A substitution energy of 5.9 eV, within 0.2 eV, is sought among 16 copper-doped crystals, calculating the candidates one by one with r2SCAN in the unnamed plane-wave code.

The distance to the site's neighbours of each candidate, known from earlier calculations, is listed below.

| candidate | crystal structure | defect | mean distance to neighbours (Å) |
|---|---|---|---|
| NbN | WC type | Cu-doped, cell of 36 atoms | 2.3211 |
| CdO | rock salt | Cu-doped, cell of 32 atoms | 2.2225 |
| NiB | Cmcm | Cu-doped, cell of 24 atoms | 2.1958 |
| TaNi5 | F-43m | Cu-doped, cell of 24 atoms | 2.7437 |
| Ta3Au | Pm-3n | Cu-doped, cell of 32 atoms | 2.8297 |
| Ir3W | P6_3/mmc | Cu-doped, cell of 24 atoms | 2.7226 |
| In2CoAu2 | P3m1 | Cu-doped, cell of 30 atoms | 2.8132 |
| Mg3Zn2CdO6 | P31m | Cu-doped, cell of 36 atoms | 1.9704 |
| Zr2InPd2Sb | I-42d | Cu-doped, cell of 24 atoms | 2.7184 |
| CaF2 | fluorite | Cu-doped, cell of 24 atoms | 2.2751 |
| BaMgF4 | Cmc2_1 | Cu-doped, cell of 24 atoms | 2.0365 |
| MoN | P6_3mc | Cu-doped, cell of 32 atoms | 2.2066 |
| NaZnAs | P4/nmm | Cu-doped, cell of 24 atoms | 2.5545 |
| Al4RhRu3 | Im-3m | Cu-doped, cell of 32 atoms | 2.6139 |
| NaAg2 | P6/mmm | Cu-doped, cell of 27 atoms | 2.9483 |
| LiFeP | P4/nmm | Cu-doped, cell of 24 atoms | 2.3044 |

In copper-doped crystals, as earlier results show, the substitution energy mostly falls as the distance to the site's neighbours rises, being lower where the distance to the site's neighbours is larger, and the choice follows this.

The search starts with Cu-doped In2CoAu2, which gives 0.4 eV.

The result is too low, which points to a smaller distance to the site's neighbours. The next candidate is therefore Cu-doped BaMgF4, with a distance to the site's neighbours of 2.0365 Å, and it gives 5.9 eV.

The result meets the target of 5.9 eV within the tolerance, so this is the crystal sought.